For 13 crystals of two elements I look for a Young's modulus of 269.4 GPa, allowing 8.0 GPa. The Young's modulus is calculated in tblite 0.8.0 with GFN1-xTB, one candidate after another. The volume per atom of each candidate is known from earlier calculations and is listed below.

\begin{tabular}{lr}
\hline
candidate & volume per atom (Å³) \\
\hline
SiC3 (P-4m2) & 8.2 \\
BeSe (wurtzite) & 17.0 \\
Ge3C (R3m) & 18.6 \\
SiGe (P-6m2) & 23.2 \\
WSe2 (P6\_3/mmc) & 18.8 \\
SiSn (P6\_3mc) & 27.5 \\
GeC (P3m1) & 12.4 \\
BeSe (NiAs type) & 15.1 \\
Si5Sn3 (C2/c) & 25.5 \\
Ti2C (Fd-3m) & 12.7 \\
TaNb6 (I4/mmm) & 18.7 \\
Ge7Pb (I-42m) & 26.1 \\
CuI (zinc blende) & 29.7 \\
\hline
\end{tabular}

In earlier results for crystals of two elements, crystals with a larger volume per atom mostly had a lower Young's modulus. I rely on this when picking the next candidate. The first candidate is Ti2C, and its Young's modulus comes out as 213.0 GPa. That is too low, so I turn to a crystal with a smaller volume per atom: SiC3, whose volume per atom is 8.2 Å³. It gives 538.5 GPa. Drawing a straight line through the two latest results, I expect the target at a volume per atom of roughly 11.9 Å³. Among those left, GeC, at 12.4 Å³, is nearest, and I obtain 265.9 GPa. With this result the crystal matches the target, and I stop.